Using r2SCAN+D3(BJ)-ATM in the unnamed plane-wave code, we look for the pressure that brings the density of KLaHf2O6 (P4/mmm) to 7.61 g/cm³, within 0.01 g/cm³. Keep in mind, though, that runs are possible at 0, 1.5, 3 and 6 GPa and nowhere in between.

We start at 6 GPa, which gives 7.85 g/cm³. The value so far is too high, and since pressure raises the density, the next setting to try is 1.5 GPa, which gives 7.67 g/cm³. A straight line through the last two runs reaches the target at about 0.0 GPa. The nearest setting we can use is 0 GPa, and it gives 7.61 g/cm³. So we have hit the target of 7.61 g/cm³ within the tolerance, and it took three runs in total.